## Biaxial strain in the (0001) plane and the volume per atom of Ga2In3Sb5 (R3m)

Calculations with PBEsol in VASP show at which biaxial strain in the (0001) plane the volume per atom of Ga2In3Sb5 (R3m) comes to 32.004 Å³, within 0.070 Å³. The available settings are -1.5, -0.75, 0, +0.75 and +1.5 %. No others can be used.

The first run, at -0.75 %, gives 31.878 Å³. A value that is too low calls for a change of setting. Since stretching a crystal usually gives it more volume, the change went toward +0.75 %. This gave 32.560 Å³. The runs at -0.75 % and +0.75 % bracket the target. So we try 0 %, which lies between them. The result is 32.219 Å³. The search stops here with no match. The results for -0.75 % and 0 % enclose the target of 32.004 Å³, but neither is close enough. Of the two, -0.75 % is closer, with 31.878 Å³. A linear estimate puts the target at about -0.47 %.